The question is which of 13 crystals of space group Cmmm comes within 0.090 eV/atom of a formation energy of −1.872 eV/atom. Calculations with PBE in VASP check one candidate at a time. Each candidate already has a calculated mean nearest-neighbour distance. The values are these:

```
candidate	mean nearest-neighbour distance (Å)
HfSi3O8	1.82
NiAgF4	1.99
MnWO4	1.96
TiNbGe2	2.63
IrRuMo2O8	1.97
MoPbO4	2.01
MoSi	2.53
FeCoF4	2.02
BiSbTe2O2	2.48
TaAl	2.83
SrCo2O3	2.00
MoSiO4	1.83
MgCu3	2.63
```

Earlier results for crystals of space group Cmmm show a trend: the mean nearest-neighbour distances and formation energies mostly rise together. This trend steers the choice of the next candidate.

The first candidate is HfSi3O8, with a formation energy of −2.699 eV/atom.

The value is too low. Next comes MoPbO4, with a larger mean nearest-neighbour distance of 2.01 Å, and it gives −1.537 eV/atom.

A linear estimate points to a mean nearest-neighbour distance of roughly 1.96 Å. The closest remaining candidate is MnWO4, with 1.96 Å. It yields −1.905 eV/atom.

This crystal meets the target of −1.872 eV/atom. The search ends after three runs.